The aim is to find, among 12 crystals that contain tellurium, a crystal whose extinction coefficient at 193 nm equals 2.18 to within 0.02. Candidates are evaluated successively by HSE06 calculations with VASP.

Previously calculated values of the band gap are available for all candidates and are reported in the table that follows.

\begin{tabular}{lrr}
\hline
candidate & structure & band gap (eV) \\
\hline
TeO2 & P4\_12\_12 & 4.17 \\
CdCu2SiTe4 & Aem2 & 1.23 \\
CdCu2SiTe4 & I-4 & 1.40 \\
Al2TeS2 & I4\_1md & 3.57 \\
CdCu2SiTe4 & I-42m & 1.31 \\
AlGaTeS2 & Imm2 & 2.95 \\
PbTe & NiAs type & 0.42 \\
Ga2TeS2 & I4\_1md & 3.08 \\
AlGaTeSeS & Cc & 2.85 \\
Al3GaTe2Se2S2 & P1 & 2.78 \\
Ge3PbTe4 & R3m & 0.87 \\
Al2TeSeS & Cc & 3.45 \\
\hline
\end{tabular}

Earlier results for crystals that contain tellurium show that those with a larger band gap mostly have a lower extinction coefficient at 193 nm. This tendency guides the choice of candidates. Calculation of the extinction coefficient at 193 nm of Al3GaTe2Se2S2, the first candidate, gives 2.04. The value lies below the target. The next candidate, CdCu2SiTe4 (I-4), has a smaller band gap of 1.40 eV and gives 2.14. Drawing a straight line through the last two points, the target corresponds to a band gap near 0.85 eV. Of those left, Ge3PbTe4 is closest at 0.87 eV, and its result is 2.13. Contrary to the rule of thumb, Ge3PbTe4 moved the result away from the target. Evidently the band gap does not account for everything, and the search goes on. With the result too low, PbTe is selected for its smaller band gap (0.42 eV). Its calculated value is 2.19. This crystal is therefore the one sought, and the search ends after four runs.